We determine the biaxial strain in the (111) plane for which the maximum zone-centre phonon frequency without LO shift of FeSi (P2_13) comes to 486.42 cm⁻¹, within 3.00 cm⁻¹, by a sequence of calculations with PBEsol in VASP 6.6.1. At settings other than -1, 0, +1 and +2 %, no runs could be done.

The calculation at 0 % serves as a starting point and gives 481.50 cm⁻¹. This value is too low. Since a single run does not indicate in which direction to proceed, a second run is made at +1 %. It gives 478.01 cm⁻¹. A straight line through the last two runs reaches the target at about -1.4 %. The nearest available setting is -1 %, which gives 494.87 cm⁻¹. The target of 486.42 cm⁻¹ falls between the results for -1 % and 0 %, two adjacent settings, and outside the tolerance of both. The result for 0 %, 481.50 cm⁻¹, is the closer. Connecting the two results by a straight line gives about -0.4 % as the point where the target is reached.